The aim is to find the biaxial strain in the (001) plane at which the product of resistivity and mean free path of YAs (rock salt) reaches 52.400 ×10⁻¹⁶ Ω m², within 0.500 ×10⁻¹⁶ Ω m². This is determined with PBEsol calculations in the unnamed code. Runs are available at -4.5, -3, -1.5 and 0 % and at no intermediate or further settings.

At −4.5 %, the first calculation gives 44.989 ×10⁻¹⁶ Ω m².

The first run used a setting at one end of the available range, and the result was too low. Only settings on one side are therefore left, and −3 % was run next. It gave 47.914 ×10⁻¹⁶ Ω m².

From the last two runs, a linear estimate gives roughly −0.7 %. The next run is therefore at 0 %, the nearest possible setting, and gives 55.600 ×10⁻¹⁶ Ω m².

A linear estimate based on the last two runs gives −1.2 %. This is rounded to the nearest available setting, −1.5 %, which gives 52.485 ×10⁻¹⁶ Ω m².

This is sufficiently close to the target of 52.400 ×10⁻¹⁶ Ω m², so the search ends after four runs.

The table below lists all runs described above in the order in which they were carried out.

```
strain (%)  resistivity × mean free path (×10⁻¹⁶ Ω m²)
−4.5                                            44.989
−3                                              47.914
0                                               55.600
−1.5                                            52.485
```